Which of 13 crystals that contain carbon has a density of states near the Fermi level of 0.411 states/eV per atom, within 0.010 states/eV per atom? Candidates are calculated one at a time with rev-vdW-DF2 in Quantum ESPRESSO 7.5. For each candidate, the mean nearest-neighbour distance has been calculated before. These values are summarised in the table that follows.

| candidate | structure | mean nearest-neighbour distance (Å) |
|---|---|---|
| Al4SnC2 | R3m | 2.161 |
| Ti2Te2C | I4/mmm | 2.381 |
| GePbC2 | R3m | 2.061 |
| HfSi4Ge4C | R3m | 2.265 |
| PtSnPbC | P3m1 | 2.371 |
| InAgB2C2 | P-3m1 | 2.010 |
| Hf2Ge2SnC | P3m1 | 2.422 |
| Ge2SnPb2C | P3m1 | 2.548 |
| GePb4C3 | Pmm2 | 2.296 |
| LaC2 | I4/mmm | 1.742 |
| GeSn2C3 | P3m1 | 1.984 |
| TaSiSnC | R3m | 2.162 |
| MgTl2C2 | P-3m1 | 2.397 |

The choice of candidates is guided by earlier results for crystals that contain carbon. In these, the density of states near the Fermi level is mostly higher when the mean nearest-neighbour distance is larger.

For GePbC2, the first candidate, the density of states near the Fermi level is 0.375 states/eV per atom. Since the value is too low, Al4SnC2 is taken next for its larger mean nearest-neighbour distance of 2.161 Å. The result is 0.227 states/eV per atom. The result for Al4SnC2 moved away from the target, against the rule of thumb. The mean nearest-neighbour distance is therefore not all that counts. Since the value is too low, MgTl2C2 is taken next for its larger mean nearest-neighbour distance of 2.397 Å. The result is 0.412 states/eV per atom. The crystal therefore meets the target. No further candidates were examined.